This part asks at which share of V replaced by Ta the maximum zone-centre vibration frequency of VB2 (P6/mmm) comes to 856.48 cm⁻¹, with a tolerance of 7.00 cm⁻¹. To answer this, calculations were run with PBE in the unnamed plane-wave code. Calculations can only be carried out at the following settings: 0, 33.3, 66.7 and 100 %.

A first run is made at 33.3 %, and it gives 905.37 cm⁻¹.

Because the result is too high and the direction is not yet known, a second run is made at 66.7 %. This gives 859.42 cm⁻¹. With this value inside the tolerance, the search is finished.